The study searches 12 crystals of three elements for one with a band gap of 2.77 eV, within 0.10 eV. We compute the band gap for one candidate after another, using PBEsol in Quantum ESPRESSO 7.5. The structures come from a prior relaxation with r2SCAN.

The known mean atomic mass of all candidates appears in the table below.

```
candidate,mean atomic mass (u)
TaNbSe5 (Pm),95.5
TaNbS5 (Pm),62.0
SiGe3O8 (Cmmm),31.2
Nb2SiC (Pmmn),56.5
Sc3InO6 (Pm),34.6
Li2AgP (P6_3/mmc),38.2
CaCO3 (Pnma),20.0
CdGe2Te3 (P-3m1),106.7
TaNbO5 (Pm),50.6
GaAlSb2 (P3m1),85.1
K2SeBr6 (Fm-3m),70.7
ZrTiO4 (Pc),33.8
```

The choice follows a trend in earlier results for crystals of three elements: a higher mean atomic mass usually comes with a smaller band gap.

Our first calculation, on CaCO3, returns 4.77 eV. Since the value lies above the target, we choose a higher mean atomic mass and calculate Nb2SiC (56.5 u), which gives 0.00 eV. A linear estimate from the last two results suggests a mean atomic mass of about 35.3 u. Among those left, Sc3InO6 is nearest, at 34.6 u. Its result is 2.74 eV. The calculation on Sc3InO6 gives 2.74 eV, which meets the target of 2.77 eV. The search ends after three runs.